At which pressure does the lattice parameter a of Al4Te2SeS (P3m1) reach 3.813 Å, within 0.002 Å? Calculations with PBE+D3(BJ) in ABINIT answer this. The choice is limited to 0, 0.5, 1 and 2 GPa, since runs are possible only there.

The first result, at 0.5 GPa, is 3.848 Å. The value so far is too high. Since pressure usually shortens the lattice parameters, the next setting is 1 GPa, which gives 3.836 Å. The last two runs, joined by a straight line, point to about 1.96 GPa. At 2 GPa, the nearest available setting, the value is 3.813 Å. The search therefore ends, since the result is within the tolerance.